The task is to find the pressure that brings the volume per atom of CdPtH6 (R-3) to 8.369 Å³, within 0.050 Å³. Calculations with PBEsol in CP2K answer it. At present the workflow accepts just the settings 0, 1.5, 3 and 6 GPa.

The first run, at 0 GPa, gives 8.933 Å³. The last run leaves the value too high. It is known that pressure lowers the volume per atom. Accordingly, the next run takes 3 GPa, giving 8.334 Å³. The result matches 8.369 Å³ within the tolerance, and the search stops after two runs. We interpolate between the runs and find that 8.369 Å³ exactly corresponds to about 2.82 GPa.